Selection of a crystal by formation energy from crystals of space group I-4

Target: a formation energy of -2.9141 eV/atom, within 0.1000 eV/atom. Candidates: 10 crystals of space group I-4. Method: MACE-MPA-0 in MACE 0.3.16, one candidate per run.

Each candidate has a volume per atom from earlier calculations. These are listed below.

| candidate | volume per atom (Å³) |
|---|---|
| CdAgAuSiS4 | 22.66 |
| Zr2SiGeO8 | 10.58 |
| AlPS4 | 23.41 |
| SrCaHfTaO6 | 13.27 |
| AlPO4 | 16.38 |
| GaCuBSe4 | 21.04 |
| SiGeS4 | 24.28 |
| Si5GeN8 | 10.05 |
| YScTa2O8 | 12.05 |
| AlPSe4 | 28.08 |

The choice of the next candidate follows a trend from earlier results for crystals of space group I-4: where the volume per atom is larger, the formation energy is mostly higher as well.

1. Run 1: SrCaHfTaO6, with a formation energy of -3.2431 eV/atom.
2. The value is too low. The candidate AlPO4 has a larger volume per atom, 16.38 Å³, and its result is -2.8389 eV/atom.

This matches -2.9141 eV/atom within the tolerance. The search ends here.